This search looked for the biaxial strain in the (001) plane that brought the density of Ni3PtSi4 (Pm) to 7.84 g/cm³, with a tolerance of 0.01 g/cm³, using PET-OMat-S in UPET 0.3.1. Only the settings -2.4, -1.6, -0.8 and 0 % were available for the runs.

A first calculation was made at -2.4 %. The result was 7.89 g/cm³.

The run left the value too high. As stretching a crystal usually lowers its density, the setting was moved to -0.8 %, and the result was 7.79 g/cm³.

The last two runs, joined by a straight line, pointed to about -1.60 %. At -1.6 %, the closest available setting, the result was 7.84 g/cm³.

With the result within the tolerance around the target of 7.84 g/cm³, the search was complete after three runs.